**Search among crystals with the zinc-blende structure for a target density of states near the Fermi level**

Among 10 crystals with the zinc-blende structure, one with a density of states near the Fermi level of 0.50 states/eV per atom (tolerance 0.05 states/eV per atom) is sought. Candidates are calculated one by one using PBEsol in ABINIT 10.8.3.

Earlier calculations give the following values of volume per atom for the candidates.

```
candidate	volume per atom (Å³)
CoSi	15.90
GePb	31.71
TaC	13.77
LiO	10.45
TaGe	24.15
TaN	13.07
SiPb	29.68
WN	12.34
VN	10.53
TiSb	29.43
```

In earlier results for crystals with the zinc-blende structure, volumes per atom and densities of states near the Fermi level mostly moved in opposite directions: a larger volume per atom, a lower density of states near the Fermi level. This trend guides the selection here.

WN is calculated first and gives 0.92 states/eV per atom. The value exceeds the target. Next is CoSi, which has a larger volume per atom (15.90 Å³). Result: 0.49 states/eV per atom. This crystal meets the target, and no further candidates need to be checked.